## Which of the crystals of 5 elements has the wanted formation energy

Which of 14 crystals of 5 elements has a formation energy of −1.301 eV/atom, within 0.080 eV/atom? The formation energy is calculated for one candidate at a time with PBEsol in VASP 6.6.1.

The mean atomic mass of each candidate is listed below. These values are already known.

| candidate | mean atomic mass (u) |
|---|---|
| Cd2Hg4Sn2Te7S (I4/mmm) | 136.9 |
| BaSrFeBiO6 (F-43m) | 58.6 |
| CuAgHgSnSe4 (Ama2) | 100.8 |
| Cs2InAgBr3Cl3 (Cmmm) | 83.5 |
| KCdCO3F (P-6m2) | 32.9 |
| AlGaIn2Sb3As (Pmm2) | 95.8 |
| NaPTeH2O3 (Cm) | 28.9 |
| Al4GaSb2AsP2 (C2) | 55.8 |
| Ca2Si2AsP2Cl3 (Cm) | 38.0 |
| Sn2Pb6TeSe5S2 (Pm) | 129.2 |
| Al4Tl4Sb3AsP4 (P3m1) | 93.1 |
| MnFeBiSbO6 (R3) | 53.8 |
| Au2SeC2SN2 (Pm) | 69.6 |
| ScAl4Ga2InO12 (P1) | 30.0 |

Earlier results for crystals of 5 elements show that a higher mean atomic mass mostly goes with a higher formation energy. This guides the choice among the candidates.

First comes BaSrFeBiO6, with a formation energy of −1.958 eV/atom.

The value is too low. So the next pick is Cs2InAgBr3Cl3, whose mean atomic mass is higher, at 83.5 u. It gives −1.324 eV/atom.

This crystal is the one sought. No further candidates need checking.